Which biaxial strain in its plane gives Sb2Se3 (single layer) a minimum direct gap of 0.717 eV, within 0.007 eV? We find out by calculation with PBEsol in VASP. Runs are available only at 0, +1, +2 and +4 %.

The search starts at +1 %, which gives 0.755 eV. The value lies above the target. One point does not fix the direction. So we try +2 % next, which gives 0.720 eV. This falls within the tolerance. No further runs are needed.